Determination of the strain along the line at right angles to a shortest lattice vector under uniaxial stress yielding a specified electron affinity for WMoS4 (single layer)

Calculations with PBE in Quantum ESPRESSO 7.5 were used to find the strain along the line at right angles to a shortest lattice vector under uniaxial stress at which WMoS4 (single layer) attains an electron affinity of 4.068 eV, within 0.020 eV. The structures used had been relaxed beforehand with PBEsol. Results can be obtained at 0, +1.5, +3 and +6 %, and at no other settings.

The calculation at +6 %, the first of the series, gave 4.367 eV. With the first run placed at the end of the range and its value found to be too high, the settings on one side were excluded. The calculation at +3 % followed and gave 4.166 eV. According to a straight line through the two latest results, the target lies at about +1.5 %. At +1.5 %, the nearest possible setting, 4.074 eV was obtained. The target of 4.068 eV was thus met within the tolerance, and no further runs were made.